We are looking among 11 crystals of space group C2 for one with a minimum direct gap of 3.223 eV, give or take 0.090 eV. Each candidate is calculated separately with HSE06@PBE in GPAW. Before these calculations, the structures had been relaxed with PBE+D3(BJ).

Listed below is the known mean atomic mass for each of the candidates.

| candidate | mean atomic mass (u) |
|---|---|
| SiPbCl6 | 56 |
| Cd3SeS2 | 80 |
| NbIBrO | 79 |
| ZnHg2S3 | 94 |
| ZnHg2Te3 | 142 |
| ZnCdP2S6 | 43 |
| TeSe11 | 83 |
| P4S3O3 | 27 |
| GaB5Sb3N3 | 44 |
| ZnHg2Se3 | 117 |
| Li3AlGa2S6 | 32 |

Among crystals of space group C2, a higher mean atomic mass has mostly gone with a smaller minimum direct gap in earlier results. That guides which candidate we try.

We start with NbIBrO: 1.806 eV. The result falls short, so we pick Li3AlGa2S6, whose mean atomic mass is lower at 32 u. We get 2.590 eV. Since that is too low, we choose P4S3O3, with a lower mean atomic mass of 27 u, and obtain 3.284 eV. That is close enough to 3.223 eV. This crystal is the answer, and the search took three runs.